# Strain along [1-100] under uniaxial stress as a control on the volume per atom of InAgO2 (R-3m)

At which strain along [1-100] under uniaxial stress does the volume per atom of InAgO2 (R-3m) reach 14.573 Å³, within 0.020 Å³? We answer this with PBEsol calculations in VASP. The calculations can be set up for the following settings and no others: -2.4, -1.2, 0, +1.2 and +2.4 %.

We start at 0 % and obtain 14.658 Å³. It is known that stretching a crystal usually gives it more volume. The value so far is too high, so the next run uses -2.4 %, with a result of 14.492 Å³. A straight line through the last two points hits the target at about -1.2 %. At -1.2 %, the closest available, we obtain 14.574 Å³. This falls within the tolerance. The search is complete after three runs.